**The biaxial strain in its plane at which PtS2 (single layer) reaches a set ionisation energy**

The task is to find the biaxial strain in its plane at which the ionisation energy of PtS2 (single layer) reaches 6.243 eV, within 0.005 eV. Calculations with PBEsol in GPAW answer this. Calculations are available only at 0, +1, +2 and +4 %.

The starting point is 0 %. There the value is 6.352 eV. A value that is too high came from the first run. That run used a setting at the end of the range. The remaining candidates all lie on one side. +2 % comes next. The result is 6.314 eV.

The value moved toward the target but did not reach it. A run further on, at +4 %, gives 6.244 eV. The target of 6.243 eV is reached within the tolerance. The search ends after three runs.